Adjusting the share of F replaced by H to set the band gap of CaF2 (fluorite)

The question was at which share of F replaced by H the band gap of CaF2 (fluorite) would reach 5.31 eV, within 0.08 eV. Calculations with r2SCAN+rVV10 in VASP 6.6.1 were used to answer it. All structures used here had first been relaxed with HSE06. Calculations could be performed at 0, 37.5, 50, 87.5 and 100 %, and at these settings alone.

The first run, at 87.5 %, gave 1.49 eV.

The value was too low. Since one run alone did not indicate the direction, a second one followed at 37.5 %, giving 5.28 eV.

This lay within the tolerance of the target, and the search ended there after two runs.